This search seeks the biaxial strain in the (001) plane for which BaCaGa4O8 (Imm2) has a mean nearest-neighbour distance of 1.9513 Å, with a tolerance of 0.0005 Å. Each run is a PBEsol calculation performed in VASP. Within this study, a crystal can be evaluated at -1, 0, +1 and +2 % only.

The first run, at 0 %, gives 1.9468 Å. So far the value is too low. It is known that stretching a crystal usually moves its atoms apart. The search therefore moves to +2 %, and the result is 1.9524 Å.

The target is bracketed by the runs at 0 % and +2 %. A run at +1 %, between these settings, returns 1.9499 Å. Although 1.9513 Å lies between the results for +1 % and +2 %, which are adjacent among the available settings, neither result falls within the tolerance. Of the two, +2 % comes closest, with 1.9524 Å. Interpolating linearly gives an estimate of about +1.6 %.